**Search over pressure for the wanted lattice parameter a of CaGeH2O4 (I-42d)**

This part of the work searches over pressure for CaGeH2O4 (I-42d) until its lattice parameter a matches 6.98 Å to within 0.01 Å, using PBEsol calculations in GPAW. Only 0, 3, 6 and 9 GPa are open to us as settings for the runs.

The first run, at 0 GPa, gives 7.09 Å. So far the result is too high. Since pressure usually shortens the lattice parameters, we moved to 6 GPa next, and that gave 6.98 Å. This is close enough to the target of 6.98 Å, and we stop after two runs.